### Strain along [001] under uniaxial stress needed for a given volume per atom in In3Ru (P4_2/mnm)

At which strain along [001] under uniaxial stress does In3Ru (P4_2/mnm) reach a volume per atom of 22.79 Å³, within 0.03 Å³? Runs with r2SCAN in VASP answer this. The grid of settings is fixed at -3, -1.5, 0, +1.5 and +3 %, so every run has to use one of these.

Run 1: 0 %, result 22.57 Å³. Current result: too low. Because stretching a crystal usually gives it more volume, +3 % is the setting to try next. The run gives 22.85 Å³. Target bracketed by 0 % and +3 %. At +1.5 %, in between, the result is 22.71 Å³. The target of 22.79 Å³ is bracketed by the neighbouring settings +1.5 % and +3 %, yet both results miss the tolerance. The nearer one is +3 %, giving 22.85 Å³. A straight line between them reaches 22.79 Å³ at about +2.4 %. No available setting meets the target.